**Adjustment of the minimum direct gap of SiC (wurtzite) by variation of the strain along [0001] under uniaxial stress**

The question is at which strain along [0001] under uniaxial stress the minimum direct gap of SiC (wurtzite) reaches 4.96 eV, within 0.02 eV. It is answered by G0W0@LDA calculations in ABINIT 10.8.3. The calculations were done on structures that had previously been relaxed with PBE. No settings other than -3, -1.5, 0, +1.5 and +3 % are accessible for the runs.

A first run at +1.5 % gives 5.06 eV. The value is too high. Since the direction is not yet known, +3 % is tried next, and 5.15 eV is obtained. The last two runs are joined by a straight line, which meets the target at about -0.2 %. The nearest setting, 0 %, gives 4.97 eV. This result is accepted, as it falls within the tolerance of the target. The search required three runs.